### Candidates from crystals that contain aluminium for a required band gap

Aim: among 16 crystals that contain aluminium, find one with a band gap of 1.28 eV (tolerance 0.10 eV). Each candidate is calculated in turn with revPBE+D3(BJ), using GPAW.

Mean nearest-neighbour distance for each candidate, from earlier calculations:

\begin{tabular}{lr}
\hline
candidate & mean nearest-neighbour distance (Å) \\
\hline
AlH3 (R-3c) & 1.7082 \\
Al4Se3S (P3m1) & 2.4126 \\
Al2GaSb3 (P3m1) & 2.6438 \\
AlInSbP (Pmm2) & 2.5027 \\
Al2GaP3 (P3m1) & 2.3510 \\
AlCu (P4/mmm) & 2.5442 \\
AlInSbAs (Pmm2) & 2.5668 \\
MgAl2C2 (P-3m1) & 2.0875 \\
AlGaBiSb (P3m1) & 2.6750 \\
AlGaH6 (Imma) & 1.7299 \\
AlP (wurtzite) & 2.3481 \\
GaAlSb2 (P3m1) & 2.6410 \\
Al2GaAs3 (P3m1) & 2.4450 \\
Al4SeS3 (P3m1) & 2.3427 \\
AlGaBi2 (P3m1) & 2.7328 \\
AlH3 (Fd-3m) & 1.7106 \\
\hline
\end{tabular}

Guide for the search: among crystals that contain aluminium, the mean nearest-neighbour distance and the band gap have mostly moved in opposite directions in earlier results, a larger mean nearest-neighbour distance going with a smaller band gap. Run 1: AlP, with a band gap of 1.98 eV. Result above target. Next candidate AlInSbAs, whose mean nearest-neighbour distance of 2.5668 Å is larger. It gives 0.37 eV. A straight line through the last two results puts the target at a mean nearest-neighbour distance of about 2.4432 Å. Nearest of those left is Al2GaAs3, at 2.4450 Å, and it gives 1.33 eV. This crystal meets the target of 1.28 eV. Search ended after three runs.